Ionisation energy across films that contain aluminium and choice of a crystal with the wanted value

Here the question is which of 14 films that contain aluminium reaches an ionisation energy of 6.6 eV within 0.1 eV, answered by calculating one candidate at a time with PBE+D3(BJ) in CP2K 2026.2. The mean nearest-neighbour distance of each candidate, known from earlier calculations, is listed in the following table.

| candidate | crystal structure | film | mean nearest-neighbour distance (Å) |
|---|---|---|---|
| Al4As3N(10-10) | – | 14 Å, N at the surface | 2.25 |
| AlAs(10-10) | – | 14 Å, As at the surface | 2.43 |
| GaAlSb2(11-20) | R3m | 4.4 Å | 2.64 |
| AlGaInSb3(11-20) | P3m1 | 6.6 Å | 2.70 |
| Al2GaN3(010) | Imm2 | 14.1 Å | 1.88 |
| Al2AsP(11-20) | R3m | 3.9 Å | 2.33 |
| Al4SbAs3(10-10) | – | 14 Å, Sb at the surface | 2.47 |
| AlGaBiAs(11-20) | R3m | 8.6 Å | 2.54 |
| AlGa2In3As3P3(10-10) | P31m | 6.2 Å | 2.45 |
| AlAgSeS(010) | Cc | 12.5 Å | 2.36 |
| Al2GaB3P3N3(10-10) | P31m | 9.6 Å | 1.72 |
| Al4As3P(10-10) | – | 14 Å, P at the surface | 2.40 |
| AlInO3(001) | C2/m | 11.7 Å | 1.84 |
| AlGaO3(10-11) | R-3 | 8.1 Å | 1.81 |

Since, for films that contain aluminium, a larger mean nearest-neighbour distance has mostly been found together with a lower ionisation energy, this trend served as a guide for the choice.

1. For AlGaBiAs(11-20), the first candidate, the result is 4.5 eV.
2. Since the value falls short, a candidate with a smaller mean nearest-neighbour distance comes next. That is AlGaO3(10-11) (1.81 Å), which gives 7.2 eV.
3. From a straight line through the two most recent results, the target corresponds to a mean nearest-neighbour distance of roughly 1.97 Å. The nearest remaining candidate, Al2GaN3(010) (1.88 Å), gives 5.6 eV.
4. Joining the last two results by a straight line gives an estimated mean nearest-neighbour distance of about 1.84 Å, and AlInO3(001), with 1.84 Å, is the closest candidate left. Its result is 6.5 eV.

This crystal is therefore the one sought, and the search ends here.